This section searches for the thickness of a film with (001) faces that gives AlNiRu (Cmcm) a surface energy of 2.069 J/m², with a tolerance of 0.006 J/m². All runs use MACE-MPA-0, as implemented in MACE. The available settings are limited to 3.8, 5.7, 7.5 and 9.4 Å.

At 7.5 Å, the first run yields 2.051 J/m². This is too low, and one run does not show in which direction to go, so a second run is made at 5.7 Å. It gives 2.050 J/m². Reversing the direction, the next run at 9.4 Å gives 2.071 J/m². This meets the target of 2.069 J/m² within the tolerance, and no further runs are needed.

All runs from this section are summarized below in chronological order.

| thickness (Å) | surface energy (J/m²) |
|---|---|
| 7.5 | 2.051 |
| 5.7 | 2.050 |
| 9.4 | 2.071 |